To identify which of 11 silicon-doped crystals had a maximum gap near the Fermi level of 2.980 eV within 0.090 eV, the candidates were calculated individually with PBEsol in the unnamed code.

The following table records the distance to the site's neighbours of the candidates, taken from calculations made earlier.

| candidate | crystal structure | defect | mean distance to neighbours (Å) |
|---|---|---|---|
| MgSnO3 | R-3 | Si-doped, cell of 40 atoms | 1.845 |
| Ga2AsP | Pmn2_1 | Si-doped, cell of 32 atoms | 2.371 |
| AlGaAsP | Pm | Si-doped, cell of 48 atoms | 2.387 |
| GaAl3N4 | Pm | Si-doped, cell of 32 atoms | 1.787 |
| Al3InN4 | P3m1 | Si-doped, cell of 32 atoms | 1.802 |
| KNa2AsO4 | I-42m | Si-doped, cell of 32 atoms | 1.642 |
| CaGe2O5 | Pbam | Si-doped, cell of 32 atoms | 1.757 |
| GaS | – | Si-doped, sheet, cell of 36 atoms | 2.248 |
| HfSn3O8 | C222 | Si-doped, cell of 48 atoms | 1.859 |
| MgTe | wurtzite | Si-doped, cell of 36 atoms | 2.697 |
| BaTiO3 | P4mm | Si-doped, cell of 30 atoms | 2.372 |

The choice of candidates was guided by earlier results for silicon-doped crystals, in which the maximum gap near the Fermi level was mostly smaller where the distance to the site's neighbours was larger.

The first candidate was Si-doped GaS, whose maximum gap near the Fermi level came out as 2.279 eV. To raise the result, a candidate with a smaller distance to the site's neighbours was selected, namely Si-doped HfSn3O8 (1.859 Å). It gave 2.067 eV. The value for Si-doped HfSn3O8 departed from the target rather than approaching it, indicating that factors other than the distance to the site's neighbours were involved. To raise the result, a candidate with a smaller distance to the site's neighbours was selected, namely Si-doped KNa2AsO4 (1.642 Å). It gave 3.445 eV. A straight line through the last two results put the target at a distance to the site's neighbours of about 1.715 Å. Of the candidates left, Si-doped CaGe2O5 came nearest, at 1.757 Å, and it gave 3.024 eV. With this result the search was complete, as the crystal met the target.